**Which pressure gives SiO2 (P3_221) the lattice parameter a we want?**

For SiO2 (P3_221), which pressure gives a lattice parameter a of 5.017 Å, within 0.030 Å? I find out by running PBE calculations in GPAW. I can only run the calculations at 0, 5, 10 and 20 GPa, so the answer must be picked from these settings.

I start at 5 GPa and get 4.815 Å. With the value too low, I look at what we know: pressure usually shortens the lattice parameters. This points me to 0 GPa, and that run gives 5.023 Å. This is within the tolerance of the target, so I stop here after two runs.